So for MgZn2O3 (R3), we're looking for the pressure where the mean nearest-neighbour distance comes out at 1.961 Å, within 0.005 Å. The runs are PBEsol, done in VASP 6.6.1. We can't pick any setting we like. We can run at 0, 5, 10 and 15 GPa, and only there.

The first run is at 0 GPa, and it gives 1.971 Å. Our value is too high. Because pressure usually brings the atoms closer together, the next step is 10 GPa. It gives 1.929 Å. Now we've bracketed it. The answer is somewhere between 0 GPa and 10 GPa. Next run: 5 GPa. Result: 1.948 Å. We cannot meet the target of 1.961 Å with any setting. The two neighbours 0 GPa and 5 GPa bracket it. Each one misses. The closer one is 0 GPa, at 1.971 Å. Straight-line interpolation gives about 2.2 GPa.